Biaxial strain in the (010) plane and the density of Ga2AsP (Cm)

Target: a density of 4.707 g/cm³ ± 0.010 g/cm³ for Ga2AsP (Cm). Setting varied: biaxial strain in the (010) plane. Method: PBEsol in VASP. Runs are available only at 0, +1, +2 and +3 %.

At +3 %, the starting point, the result is 4.566 g/cm³.

The last result is too low. Given that stretching a crystal usually lowers its density, the search continues with +2 %. The result there is 4.637 g/cm³.

The last two results, joined by a straight line, point to about +1.0 %. We run the nearest available setting, +1 %, and obtain 4.707 g/cm³.

The result matches the target of 4.707 g/cm³ within the tolerance, so the search stops after three runs.